This section describes a search for the biaxial strain in the (001) plane that brings the volume per atom of KNaNiF4 (I4mm) to 13.585 Å³, within 0.010 Å³. All runs use r2SCAN in VASP. Runs can be carried out at -1.5, -1, -0.5 and 0 % only.

At −1.5 %, the starting point, the calculation returns 13.485 Å³.

The present value is too low. As stretching a crystal usually gives it more volume, the appropriate next setting is −1 %. The calculation at this setting gives 13.579 Å³. This value agrees with the target of 13.585 Å³ within the tolerance, so no further run is required.